We want the band gap of H4C5 (P2_1/c) to be 2.88 eV, within 0.01 eV. The question is which pressure gives this. Calculations with rVV10 in the unnamed plane-wave code answer it. Calculations are available only at 0, 0.5, 1 and 1.5 GPa.

At 0 GPa, the first calculation gives 2.93 eV. Step 2. The value from the first run is too high. That run used an end setting, so all remaining settings lie on one side of it. We take 0.5 GPa next. The result is 2.88 eV. This is within the tolerance, so the search ends.